The task is to find the biaxial strain in the (110) plane at which Mg2AgPd (P4/mmm) has a Fermi velocity of 9.41 ×10⁵ m/s, within 0.01 ×10⁵ m/s. For this, calculations are made with PBE in VASP. It should be kept in mind that runs are possible at 0, +1.2, +2.4 and +3.6 % and at no other settings.

To begin with, a calculation is made at 0 %. It gives 9.59 ×10⁵ m/s. The first run was made at an end of the range, and the value obtained was too high. Only the settings on one side therefore remain, so +1.2 % is tried next. It gives 9.48 ×10⁵ m/s.

From the last two runs, a straight line gives about +2.0 % for the target. The closest available setting, +2.4 %, is chosen, and 9.41 ×10⁵ m/s is found. The difference from the target, 9.41 ×10⁵ m/s, is now within the tolerance, so the search can be ended.

In the following table, the runs are shown in the sequence in which they were made.

```
strain (%),mean Fermi velocity (×10⁵ m/s)
0,9.59
1.2,9.48
2.4,9.41
```